Calculations with PBE, performed in FLEUR, were used to establish at which biaxial strain in the (001) plane the band gap of GeO2 (rutile) came to 1.91 eV within a tolerance of 0.01 eV. The crystal structures had been relaxed beforehand with LDA. The calculations were restricted to -0.8, 0, +0.8 and +1.6 %, and no other settings were available.

A first calculation was carried out at 0 % and gave 2.07 eV. Being too high, the result called for a second run, since one run alone did not indicate the direction. At -0.8 %, the value was 2.16 eV. A linear estimate from the last two runs placed the target near +1.42 %. The run was made at the closest available setting, +1.6 %, and gave 1.91 eV. This value satisfied the tolerance set for the target, and the search finished after three runs in total.